Which of these 10 crystals that contain selenium reaches a density of states near the Fermi level of 0.137 states/eV per atom (within 0.020 states/eV per atom)? We check one candidate after another with MS2 calculations in GPAW 26.7.0. The structures used here come from an earlier relaxation with r2SCAN. Here are the candidates with their known mean atomic mass:

| candidate | mean atomic mass (u) |
|---|---|
| GaInSe2 (R-3m) | 85.62 |
| Cd2TeSe (P4/mmm) | 107.85 |
| As2SeO2 (I4/mmm) | 52.16 |
| ZnAu2GeSe2S2 (Fmm2) | 94.25 |
| InSe (NiAs type) | 96.90 |
| PtPb3TeSe3 (P4/mmm) | 147.65 |
| TlSe (NiAs type) | 141.68 |
| GaHgSe2 (R-3m) | 107.06 |
| TlSe (rock salt) | 141.68 |
| TlSe (P6_3/mmc) | 141.68 |

Earlier results for crystals that contain selenium show that those with a higher mean atomic mass mostly have a higher density of states near the Fermi level. We use that to pick the next candidate.

First up is Cd2TeSe, with a density of states near the Fermi level of 0.310 states/eV per atom.

That is too high, so we pick a crystal with a lower mean atomic mass next: GaInSe2, whose mean atomic mass is 85.62 u. It gives 0.203 states/eV per atom.

To bring the value down, we choose a crystal with a lower mean atomic mass, namely As2SeO2 (52.16 u). The result is 0.055 states/eV per atom.

After three runs, the search ends without a hit. The results and the search rule point to a mean atomic mass between 52.16 u and 85.62 u for the crystal we are after, and no candidate left on the list sits there. Closest result: GaInSe2, with 0.203 states/eV per atom.